Effective hole mass screening of crystals that contain zirconium

The task is to find which of 11 crystals that contain zirconium has an effective hole mass of 2.027 mₑ, within 0.050 mₑ. We calculate the effective hole mass one candidate at a time with PBEsol in VASP.

The following table gives the minimum direct gap of the candidates, taken from earlier calculations.

```
candidate,structure,minimum direct gap (eV)
KScZr2O6,Amm2,3.75
ZrHfTiGeO8,I-4,3.47
ZrNiSn,half-Heusler,0.86
BaZrHfPbO6,Pmm2,3.74
ZrTiSnPb3O9,Cm,2.83
Zr3N2O3,Cmc2_1,2.82
ZrSnPb2Se6,Cm,0.81
Zr2Hf3O10,R-3m,3.64
ZrSe2,Pca2_1,0.72
Ca3ZrTi2O9,P4/mmm,1.76
ZrSO,P4/nmm,0.60
```

The choice draws on earlier results for crystals that contain zirconium: where the minimum direct gap is larger, the effective hole mass is mostly larger as well. The first calculation, for Zr3N2O3, returns an effective hole mass of 1.744 mₑ. Too low. The next choice is ZrHfTiGeO8, with a larger minimum direct gap of 3.47 eV, and it returns 2.027 mₑ. This crystal satisfies the target of 2.027 mₑ within the tolerance, and the search closes after two runs.